At which pressure does the lattice parameter b of H4CSN2 (Pnma) come to 8.0200 Å, within 0.0200 Å? The question is addressed by calculations with rVV10, carried out in the unnamed plane-wave code. Calculations are available only at 0, 1.5, 3 and 4.5 GPa, so the question can be answered only for these settings.

Starting at 3 GPa, the calculation returns 8.1151 Å. Given that pressure usually shortens the lattice parameters, and that the present value is too high, the setting 4.5 GPa follows. Its result is 8.0124 Å. This meets the target: at 4.5 GPa the value is 8.0124 Å, close enough to 8.0200 Å, after two runs in total.